# Finding the thickness of a film with (001) faces that gives TiPt (Pmma) a target work function

This brief looks for the thickness of a film with (001) faces at which TiPt (Pmma) has a work function of 3.937 eV, to within 0.003 eV. The calculations use PBEsol and are run with GPAW 26.7.0. For reference, the available settings are 4.8, 9.6, 14.5 and 19.3 Å, and no others.

The first run, at 14.5 Å, gives 3.930 eV.

That lies too low. To see how the value responds, a second run follows at 19.3 Å, giving 3.916 eV.

That step led in the wrong direction. At 4.8 Å, on the opposite side, the result is 4.291 eV.

With the target bracketed by 4.8 Å and 14.5 Å, the next setting is 9.6 Å. It yields 3.938 eV.

The result meets the target within the tolerance, which ends the search after four runs.